Matching a target maximum atomic spin moment within a set of crystals that contain nitrogen

The task is to pick out, from 15 crystals that contain nitrogen, one that has a maximum atomic spin moment of 2.30 μB within 0.08 μB. We calculate the maximum atomic spin moment for a single candidate at a time with AM05, run in VASP 6.6.1. For these calculations we started from crystal structures that had been relaxed with PBEsol.

The density of states near the Fermi level of each candidate is already known from earlier calculations, and the table below lists it.

| candidate | structure | DOS within 0.2 eV of the Fermi level (states/eV per atom) |
|---|---|---|
| TaCrN2 | Cm | 0.650 |
| HfTi3CrN5 | I4mm | 0.370 |
| Cd2Co3Ni3N2 | Pmmm | 0.884 |
| CrWCN | I-4m2 | 0.660 |
| VW3N4 | P3m1 | 0.743 |
| Mn2Co2N | P4/mmm | 1.277 |
| Ti3CrMoN5 | I4mm | 0.445 |
| VWCN | I-4m2 | 0.664 |
| ZrTi3CrN5 | I4mm | 0.373 |
| Nb2CrCN2 | Immm | 0.489 |
| CrMo2N | P6_3/mmc | 1.067 |
| HfNbCrN3 | P3m1 | 0.366 |
| Co2BrN | P3m1 | 1.069 |
| ZrNbVN3 | Imm2 | 0.563 |
| Ti2CrN3 | P-3m1 | 0.499 |

For crystals that contain nitrogen, earlier results suggest that a higher density of states near the Fermi level usually goes together with a smaller maximum atomic spin moment. This gives us a useful hint about which candidate to try next. For CrMo2N, the first candidate, the result is 1.13 μB. To bring the value up toward the target, we pick a crystal with a lower density of states near the Fermi level, namely TaCrN2 with 0.650 states/eV per atom. It yields 1.79 μB. That falls short of the target, so we move to a lower density of states near the Fermi level and calculate Nb2CrCN2 (0.489 states/eV per atom). The result is 1.98 μB. This is too low, so we next try a crystal with a lower density of states near the Fermi level: HfTi3CrN5, whose density of states near the Fermi level is 0.370 states/eV per atom. It gives 2.33 μB. That is close enough to 2.30 μB, which makes this crystal the one we wanted. We needed four runs to find it.